Calculations with r2SCAN in VASP are used to find, among 13 crystals that contain gallium, one with a maximum zone-centre phonon frequency without LO shift of 623 cm⁻¹ within 30 cm⁻¹. Each calculation treats a single candidate. The following table lists the candidates together with the mean atomic mass of each, already known.

| candidate | structure | mean atomic mass (u) |
|---|---|---|
| GaInAsP | Pmm2 | 72.6 |
| GaAsS4 | I-4 | 45.5 |
| GaFe3N | Pm-3m | 50.3 |
| VGaO4 | Cmcm | 30.8 |
| SrAlGa | P-6m2 | 61.4 |
| GaIn2SbAs2 | Imm2 | 95.2 |
| GaBN2 | P-4m2 | 27.1 |
| Y2AlGaN4 | P2/m | 41.3 |
| Ga3InAs4 | Amm2 | 78.0 |
| GaInSbP | Pmm2 | 84.3 |
| AlGa2InAs4 | P-4m2 | 72.6 |
| GaInAg2S4 | I-4 | 66.1 |
| AlGaB2N4 | R3m | 21.8 |

For crystals that contain gallium, previous calculations indicate that the maximum zone-centre phonon frequency without LO shift is mostly lower where the mean atomic mass is higher. The candidates are selected on this basis. Starting with GaAsS4, one obtains 411 cm⁻¹. Being below the target, the result points to a crystal with a lower mean atomic mass. For VGaO4, with 30.8 u, the calculation gives 971 cm⁻¹. By a linear estimate, the target corresponds to a mean atomic mass of about 39.9 u. The candidate nearest to this, Y2AlGaN4 at 41.3 u, yields 629 cm⁻¹. Since this crystal matches the target of 623 cm⁻¹, the search concludes with it.